# Finding the biaxial strain in the (10-10) plane at which In4CdAs4S (R3m) reaches a target volume per atom

We look for the biaxial strain in the (10-10) plane that brings the volume per atom of In4CdAs4S (R3m) to 28.30 Å³ (tolerance 0.03 Å³), using r2SCAN in VASP 6.6.1. Runs are possible only at 0, +0.5, +1 and +1.5 %.

Starting at 0 %, the calculation returns 27.97 Å³. Because stretching a crystal usually gives it more volume, a value that is too low calls for a step toward +1 %. That run yields 28.31 Å³. With this result inside the tolerance, the search ends. It takes two runs in all. Between the runs, an interpolation puts exactly 28.30 Å³ at about +0.971 %.